## A search through crystals that contain oxygen for a specific band gap

Out of 13 crystals that contain oxygen, the goal is one with a band gap of 3.902 eV, within 0.300 eV. Candidates are calculated one after another with HSE06 in VASP. The crystal structures were relaxed beforehand with PBEsol, not with the method used for these values. The table below gives the known mean atomic mass of each candidate.

| candidate | structure | mean atomic mass (u) |
|---|---|---|
| ZrSiO4 | F-43m | 30.55 |
| Y2Si2O7 | C2/m | 31.45 |
| Sc3AlO6 | R3 | 25.78 |
| TaPO5 | C2/m | 41.70 |
| NbCu3O4 | P-43m | 43.44 |
| CsRbSb2O6 | Fm-3m | 55.79 |
| NaTiSnBiO6 | R3 | 49.45 |
| BiVO4 | I4_1/amd | 53.99 |
| LuYSc2O6 | P4/mmm | 44.98 |
| TiZn2GeO6 | R3 | 34.73 |
| Sr2HfNbO6 | P2_1/c | 54.26 |
| Sr2LaNbO6 | I4/m | 50.30 |
| CaHf2PbO6 | P4/mmm | 70.03 |

Earlier results for crystals that contain oxygen show that those with a higher mean atomic mass mostly have a smaller band gap. That is a useful guide when choosing the next candidate.

The calculation for NaTiSnBiO6, the first candidate, gives 3.496 eV.

The result is below the target, so I moved to a crystal with a lower mean atomic mass, namely LuYSc2O6 (44.98 u). That gives 3.866 eV.

LuYSc2O6 gives 3.866 eV, which meets the target of 3.902 eV, in two runs.